## Searching crystals of space group I4/mmm for a given density

Here the search is over 12 crystals of space group I4/mmm for a density of 9.427 g/cm³, allowing 0.300 g/cm³. The calculations are done one at a time with MS2 in VASP.

As a guide, the mean atomic mass of all candidates is listed here.

| candidate | mean atomic mass (u) |
|---|---|
| Rb2CdCl4 | 60.74 |
| As2SeO2 | 52.16 |
| CaAl2 | 31.35 |
| Cu | 63.55 |
| SrPd2As2 | 90.06 |
| Sb2SeO2 | 70.90 |
| P2SeO2 | 34.58 |
| CaLi2 | 17.99 |
| MgZn2O3 | 33.84 |
| Bi2SeO2 | 105.79 |
| Ta2O5 | 63.13 |
| WSi2 | 80.00 |

In crystals of space group I4/mmm, the mean atomic mass and density have tended to move together in earlier results: a higher mean atomic mass mostly means a higher density. That guides the search.

1. For the first calculation I took Rb2CdCl4. The result is 3.167 g/cm³.
2. The value is below the target. A crystal with a higher mean atomic mass is needed, so I took Bi2SeO2 (mean atomic mass of 105.79 u), and it gives 9.582 g/cm³.

So this is the one, and the search ends after two runs.